Runs in VASP 6.6.1 with PBEsol are used to find the biaxial strain in the (001) plane at which the mean nearest-neighbour distance of SiGeO4 (Cmmm) comes to 1.8158 Å, to within 0.0007 Å. Runs are possible only at 0, +1, +2 and +3 %.

At 0 %, the first calculation gives 1.8093 Å. The value so far is too low. Since stretching a crystal usually moves its atoms apart, the next setting is +2 %, on the side this points to. It gives 1.8219 Å. On a linear estimate the target lies at about +1.0 %. The nearest setting that can be used is +1 %. It gives 1.8155 Å. That is within the tolerance, so the search ends here.